The task in this entry is to find, among 11 crystals of space group P-6m2 that contain fluorine, one whose maximum zone-centre phonon frequency without LO shift is 423.70 cm⁻¹ within 20.00 cm⁻¹. Each candidate is calculated separately with PET-MAD-S 1.6 in UPET 0.3.1. From earlier calculations, the candidates have the volumes per atom shown here.

```
candidate,volume per atom (Å³)
Mg2MoC2F,12.006
Lu2Cl3F3,16.195
HfAlN2F,11.299
HfGaP2F,18.760
Mg2MoP2F,17.139
CdCuPF,17.413
Y2Cl3F3,16.997
HfGaAs2F,20.303
Mg2MoN2F,11.184
Mg2MoAs2F,18.777
Hg2AsF,23.375
```

I choose candidates with the help of earlier results for crystals of space group P-6m2 that contain fluorine: in these, the volume per atom and the maximum zone-centre phonon frequency without LO shift mostly move in opposite directions, so a larger volume per atom points to a lower maximum zone-centre phonon frequency without LO shift. Beginning with Y2Cl3F3, I get 394.89 cm⁻¹. To bring the value up I take Lu2Cl3F3, whose volume per atom of 16.195 Å³ is smaller. It yields 411.58 cm⁻¹. The search is complete after two runs, since this is the crystal sought.